## Screening of crystals that contain cobalt for a target maximum zone-centre phonon frequency without LO shift

Calculations with PET-OMat-S in UPET are used to find, among 12 crystals that contain cobalt, a crystal whose maximum zone-centre phonon frequency without LO shift equals 308.92 cm⁻¹ to within 10.00 cm⁻¹. Only one candidate is calculated at a time. The following table gives the known mean atomic mass of each candidate.

```json
[
  {"candidate": "Fe7Co (Cmmm)", "mean atomic mass (u)": 56.23},
  {"candidate": "Co3NiSn4 (R3)", "mean atomic mass (u)": 88.79},
  {"candidate": "Co4NiRh (Cm)", "mean atomic mass (u)": 66.22},
  {"candidate": "Ga2CoCu (Pmn2_1)", "mean atomic mass (u)": 65.48},
  {"candidate": "FeCoB (Cm)", "mean atomic mass (u)": 41.86},
  {"candidate": "Al4Co2RhRu (Pmm2)", "mean atomic mass (u)": 53.72},
  {"candidate": "Fe6CoPt (Amm2)", "mean atomic mass (u)": 73.64},
  {"candidate": "Co3RuN (C2)", "mean atomic mass (u)": 58.38},
  {"candidate": "Fe2CoCu (P2/m)", "mean atomic mass (u)": 58.54},
  {"candidate": "Al3CoNiPt (P4mm)", "mean atomic mass (u)": 65.61},
  {"candidate": "Co3Ni5B4 (Amm2)", "mean atomic mass (u)": 42.79},
  {"candidate": "Na2MnCoAs2 (P-4m2)", "mean atomic mass (u)": 51.62}
]
```

In earlier results for crystals that contain cobalt, the mean atomic mass and the maximum zone-centre phonon frequency without LO shift mostly change in opposite directions. This relation, limited to crystals that contain cobalt, served as a guide in the search. The calculation for Al4Co2RhRu, chosen as the first candidate, gives 379.27 cm⁻¹. With the result above the target, Fe2CoCu is selected next for its higher mean atomic mass of 58.54 u. This yields 302.00 cm⁻¹. As this value lies within the tolerance of the target, the search among the crystals was concluded with this candidate.